We search 15 antimony-doped crystals for a substitution energy of 4.80 eV, within 0.20 eV, calculating one candidate at a time with PBEsol in the unnamed plane-wave code.

For each candidate, the distance to the site's neighbours is already known from previous calculations:

| candidate | crystal structure | defect | mean distance to neighbours (Å) |
|---|---|---|---|
| Y2Al3SiSn | Cm | Sb-doped, cell of 28 atoms | 2.95 |
| Cd6Se5S | R3 | Sb-doped, cell of 24 atoms | 2.82 |
| HfMoAs2 | Imm2 | Sb-doped, cell of 36 atoms | 2.73 |
| CoCu2SnS4 | I-42m | Sb-doped, cell of 32 atoms | 2.62 |
| HfSi2 | Cmcm | Sb-doped, cell of 30 atoms | 2.78 |
| Mg2CdSeS2 | Cmc2_1 | Sb-doped, cell of 36 atoms | 2.77 |
| AlN | wurtzite | Sb-doped, cell of 72 atoms | 2.24 |
| InP | zinc blende | Sb-doped, cell of 32 atoms | 2.69 |
| ZrTiTe2N | – | Sb-doped, sheet, cell of 35 atoms | 2.75 |
| HfN | rock salt | Sb-doped, cell of 54 atoms | 2.31 |
| BeS | zinc blende | Sb-doped, cell of 54 atoms | 2.33 |
| MgSe | zinc blende | Sb-doped, cell of 54 atoms | 2.81 |
| Zr2HfTiO8 | C222 | Sb-doped, cell of 36 atoms | 2.09 |
| MgZn3TeS3 | P3m1 | Sb-doped, cell of 32 atoms | 2.54 |
| Ta2NbN3 | P-62c | Sb-doped, cell of 36 atoms | 2.32 |

For antimony-doped crystals, previous calculations show a trend: as the distance to the site's neighbours rises, the substitution energy mostly falls. A larger distance to the site's neighbours therefore suggests a lower substitution energy.

The first candidate is Sb-doped MgZn3TeS3, with a substitution energy of 1.10 eV. The last value is too low. A smaller distance to the site's neighbours points to Sb-doped Zr2HfTiO8, at 2.09 Å, which gives 7.27 eV. A straight line through the last two results puts the target at a distance to the site's neighbours of about 2.27 Å. Of the remaining candidates, Sb-doped AlN comes nearest, with 2.24 Å, and it gives 6.50 eV. Too high. The next candidate should have a larger distance to the site's neighbours, so we take Sb-doped BeS (2.33 Å). Its result is 4.77 eV. That settles the search: this crystal is the one wanted.